This search covers 15 gallium-doped crystals. The aim is a maximum gap near the Fermi level of 3.03 eV, with a tolerance of 0.10 eV, and the maximum gap near the Fermi level is computed with PBE in VASP for one candidate at a time.

For each candidate, the distance to the site's neighbours is known from previous calculations, as listed below.

\begin{tabular}{lrrr}
\hline
candidate & crystal structure & defect & mean distance to neighbours (Å) \\
\hline
Be4TeO7 & F-43m & Ga-doped, cell of 48 atoms & 1.82 \\
MgZn2O3 & Imm2 & Ga-doped, cell of 30 atoms & 1.91 \\
SnC & wurtzite & Ga-doped, −0.75\% biaxial strain in the (0001) plane, cell of 36 atoms & 2.09 \\
SiGe3O8 & Pmmm & Ga-doped, cell of 36 atoms & 1.94 \\
ZnCd2S3 & P3m1 & Ga-doped, cell of 24 atoms & 2.48 \\
HfGeO4 & P6\_3mc & Ga-doped, cell of 36 atoms & 1.84 \\
ZnAl4CdO8 & F-43m & Ga-doped, cell of 56 atoms & 1.89 \\
Mg2ZnCdO4 & Pm & Ga-doped, cell of 32 atoms & 1.90 \\
HfGeSn2O8 & Cmm2 & Ga-doped, cell of 24 atoms & 2.04 \\
Si3Ge3N8 & R-3m & Ga-doped, cell of 28 atoms & 2.04 \\
HfSiO4 & F-43m & Ga-doped, cell of 24 atoms & 1.83 \\
YAl3N4 & C2/m & Ga-doped, cell of 32 atoms & 2.19 \\
HfSiC2 & R3m & Ga-doped, +2.25\% biaxial strain in the (0001) plane, cell of 28 atoms & 2.19 \\
ZnSnO3 & R3c & Ga-doped, cell of 40 atoms & 1.97 \\
Si3Ge2SnN8 & C2 & Ga-doped, cell of 28 atoms & 1.93 \\
\hline
\end{tabular}

For gallium-doped crystals, previous results suggest that the distance to the site's neighbours and the maximum gap near the Fermi level tend to move in opposite directions: a larger distance to the site's neighbours mostly means a smaller maximum gap near the Fermi level. The search makes use of this. For the first candidate, Ga-doped HfSiO4, the result is 4.59 eV. The target lies lower, so we went to a crystal with a larger distance to the site's neighbours: Ga-doped SnC, at 2.09 Å, which gives 0.86 eV. A linear estimate from the two most recent results gives a distance to the site's neighbours of about 1.94 Å. The nearest remaining crystal is Ga-doped SiGe3O8, with 1.94 Å, and it gives 2.00 eV. This falls short of the target. A candidate with a smaller distance to the site's neighbours is needed, and Ga-doped HfGeO4, with a distance to the site's neighbours of 1.84 Å, gives 4.30 eV. Drawing a straight line through the last two results, we expect the target at a distance to the site's neighbours of roughly 1.90 Å. Ga-doped Mg2ZnCdO4, with 1.90 Å, is the nearest remaining candidate and gives 1.09 eV. From a linear estimate through the last two points, the target corresponds to a distance to the site's neighbours near 1.86 Å. The closest candidate left is Ga-doped ZnAl4CdO8, at 1.89 Å, which yields 3.07 eV. This is within the tolerance, so this crystal is the one sought.